# Finding the biaxial strain in its plane at which SnSeS (single layer) reaches a target mean nearest-neighbour distance

We sought the biaxial strain in its plane at which the mean nearest-neighbour distance of SnSeS (single layer) reaches 2.639 Å, within 0.002 Å, using PBEsol calculations in GPAW. Within this study, runs can be made at -1.6, -0.8, 0, +0.8 and +1.6 % and at no other setting.

Starting from -0.8 %, we obtain 2.615 Å.

At this stage the result was too low. It is known that stretching a crystal usually moves its atoms apart, so +0.8 % was chosen next, giving 2.631 Å.

The linear estimate from the last two runs is about +1.60 %. Choosing the nearest setting, +1.6 %, gives 2.640 Å.

The result agrees with the target of 2.639 Å within the tolerance, so the search stopped here.